Which biaxial strain in the (110) plane gives the energy above the undeformed crystal we want for Na (bcc)

The question for this entry: at which biaxial strain in the (110) plane does the energy above the undeformed crystal of Na (bcc) reach 0.3 meV/atom, within 0.1 meV/atom? We answer it with PBEsol calculations in VASP. Calculations can be done at -1, -0.5, +0.5 and +1 %, and at no other setting.

Starting point: +1 %, which gives −0.3 meV/atom.

The first run sat at one end of the available range and came out too low, so only settings on one side remain. The next run uses −0.5 % and gives 0.2 meV/atom. That is close enough to 0.3 meV/atom to count, so the search ends after two runs.